## Locating a prescribed band gap within crystals of 5 elements

This search runs through 10 crystals of 5 elements one at a time, calculating the band gap with PBE in GPAW, until one gives 1.57 eV within 0.20 eV. Candidates, with their mean atomic mass as already known:

| candidate | structure | mean atomic mass (u) |
|---|---|---|
| VCoNiRuSi8 | Cm | 41 |
| Ba2SrZr2SnO9 | P3m1 | 54 |
| Cd3HgSb4S8Cl4 | Pm | 71 |
| HfSi2Ge2SnN8 | Pm | 44 |
| YScSiGeO7 | P1 | 32 |
| K3NbAg6P2S12 | I222 | 54 |
| Y3Sc2Al6InN12 | P31m | 33 |
| Ta4Mo2SiCN4 | Imm2 | 84 |
| CoPd3Te2SeS | P3m1 | 93 |
| MgZnGeSnO6 | R3 | 38 |

Earlier results for crystals of 5 elements show that those with a higher mean atomic mass mostly have a smaller band gap. This guides the choice of candidates.

The search starts with MgZnGeSnO6, which gives 2.20 eV. Since the value is above the target, the search moves to a higher mean atomic mass. HfSi2Ge2SnN8, at 44 u, yields 1.69 eV. The crystal meets the criterion, so no further candidate is needed. Total: two runs.